# Pressure and the density of Se (R-3m)

Calculations with rev-vdW-DF2 in VASP show at which pressure the density of Se (R-3m) comes to 5.597 g/cm³, within 0.060 g/cm³. The available settings are 0, 2, 4 and 8 GPa. No others can be used.

The search begins at 0 GPa, with a result of 5.093 g/cm³.

The current result is too low. Because pressure raises the density, the search turned to 4 GPa, which gave 5.717 g/cm³.

The results at 0 GPa and 4 GPa lie on either side of the target. The next setting, 2 GPa, lies between them. It gives 5.412 g/cm³.

The search stops here with no match. The results for 2 GPa and 4 GPa enclose the target of 5.597 g/cm³, but neither is close enough. Of the two, 4 GPa is closer, with 5.717 g/cm³. A linear estimate puts the target at about 3.2 GPa.